We search among 11 crystals that contain oxygen for one with a shear modulus of 24 GPa. A difference of 2 GPa is allowed. Each candidate is calculated in turn with MACE-MPA-0 in MACE. The formation energy of every candidate is known from earlier calculations. Here they are.

```
candidate          formation energy (eV/atom)
MgHg3S3O (P3m1)                       -0.5450
ZrHfGe2O8 (P422)                      -2.6863
Au2PtSnO4 (P-3m1)                     -0.6222
YbGdAl2O6 (P-3m1)                     -3.0788
Ge2N2O (Imm2)                         -0.6080
LaNbSn2O6 (C2/m)                      -2.3431
GaCuO2 (R3m)                          -1.1867
Sc2TaNbO8 (P1)                        -3.2439
BiSbS2O2 (Cmmm)                       -0.5917
AlInSn2O6 (R3)                        -1.8613
HfO2 (Pbca)                           -3.7256
```

Earlier results hold a useful hint for crystals that contain oxygen. Those with a higher formation energy tend to have a lower shear modulus. So the formation energy guides the search.

We begin with Au2PtSnO4 and obtain 16 GPa. Too low. We need a lower formation energy, so we take GaCuO2 (-1.1867 eV/atom). It gives 25 GPa. With this crystal the search is complete.